Which of 12 films with (010) faces has a surface energy of 1.24 J/m², within 0.08 J/m²? The surface energy is calculated with MACE-MPA-0+D3(BJ) in MACE, one candidate at a time. Each candidate's mean nearest-neighbour distance, as found in earlier calculations, appears in the table below.

| candidate | crystal structure | film | mean nearest-neighbour distance (Å) |
|---|---|---|---|
| Al2GaAs2P(010) | Imm2 | 18.0 Å | 2.38 |
| ZnCdO2(010) | Pmc2_1 | 12.0 Å | 2.03 |
| Ge2SnN4(010) | P2_1/m | 4.8 Å | 1.85 |
| Au2O3(010) | Fdd2 | 12.8 Å | 2.00 |
| SiGeN2O(010) | Cc | 8.4 Å | 1.69 |
| RbKCu2O4(010) | Amm2 | 7.0 Å | 2.05 |
| NaNO2(010) | Imm2 | 8.2 Å | 1.54 |
| InCdAgSe3(010) | Cm | 10.7 Å | 2.59 |
| GaAlN2(010) | Cm | 6.3 Å | 1.85 |
| Al4CO4(010) | Cmc2_1 | 8.6 Å | 1.78 |
| Li2ZrO3(010) | C2/c | 13.6 Å | 2.04 |
| ZnCdTe2(010) | Cm | 8.8 Å | 2.67 |

For films with (010) faces, earlier results link a larger mean nearest-neighbour distance to a lower surface energy in most cases. The choice of the next candidate follows this trend.

The calculation for Ge2SnN4(010) comes first and yields 1.75 J/m². To lower the result, a crystal with a larger mean nearest-neighbour distance is taken: RbKCu2O4(010) (2.05 Å). Its result is 0.42 J/m². A straight line through the last two results puts the target at a mean nearest-neighbour distance of about 1.93 Å. Of the crystals left, Au2O3(010) comes nearest (2.00 Å) and gives 1.29 J/m². The result lies within the tolerance, so this crystal is the one sought. The search took three runs.